Which of the crystals of space group P31m has the wanted longitudinal speed of sound?

Here the question was which of 10 crystals of space group P31m reaches a longitudinal speed of sound of 9.60 km/s, to within 0.30 km/s. The candidates were done one after another with PET-MAD-S 1.6 in UPET 0.3.1. Here is the mean nearest-neighbour distance of each candidate, taken from earlier calculations:

| candidate | mean nearest-neighbour distance (Å) |
|---|---|
| Al5GaAs6 | 2.46 |
| AlB5P5N | 1.84 |
| GaIn2Cu3Se3S3 | 2.37 |
| YIn5N6 | 2.17 |
| Al5GaP6 | 2.37 |
| InB5N6 | 1.62 |
| Al2Ga3InP3N3 | 2.07 |
| Al5GaSb6 | 2.67 |
| Al5GaN6 | 1.89 |
| GaB5P6 | 2.00 |

A helpful pattern from earlier work on crystals of space group P31m is that those with a larger mean nearest-neighbour distance mostly have a lower longitudinal speed of sound. We can use that to decide which candidate to try.

The search begins with Al5GaAs6. Its longitudinal speed of sound is 5.54 km/s. Since the value falls short, the next candidate is GaB5P6, whose mean nearest-neighbour distance of 2.00 Å is smaller. The result is 9.80 km/s. This is close enough to the target of 9.60 km/s, so the search ends here, after two runs.